## A target formation energy among crystals that contain lutetium

Which of 12 crystals that contain lutetium has a formation energy of -3.1304 eV/atom, within 0.1000 eV/atom? To find out, I calculated the formation energy with r2SCAN in VASP 6.6.1 for one candidate after another.

Here are the candidates with their mean nearest-neighbour distance, as found in earlier calculations:

| candidate | mean nearest-neighbour distance (Å) |
|---|---|
| Lu2SiGeO7 (Cm) | 1.772 |
| Cs2LuAuI6 (P4/mmm) | 3.141 |
| LaLuAl2O6 (P-3m1) | 1.936 |
| LuMg2TaO6 (P4/mmm) | 2.112 |
| Lu8Te (P-62m) | 3.217 |
| NaLuCo4O8 (F-43m) | 1.946 |
| LuAgSe2 (P2_12_12_1) | 2.734 |
| Lu3Ru2 (P6_3/m) | 2.764 |
| KLuS2 (R-3m) | 2.824 |
| LaLuTaNbO8 (P2) | 1.985 |
| LuOF (R-3m) | 2.274 |
| LuY (P-6m2) | 3.455 |

Among crystals that contain lutetium, the earlier calculations mostly pair a larger mean nearest-neighbour distance with a higher formation energy. I applied this rule only to crystals that contain lutetium when choosing the next candidate.

The search began with Lu3Ru2, which gave a formation energy of -0.3313 eV/atom.

Since the result was too high, the next candidate needed a smaller mean nearest-neighbour distance. I chose Lu2SiGeO7, with 1.772 Å, and got -3.1747 eV/atom.

With this result within the tolerance, the search is over after two runs, and this is the crystal I was after.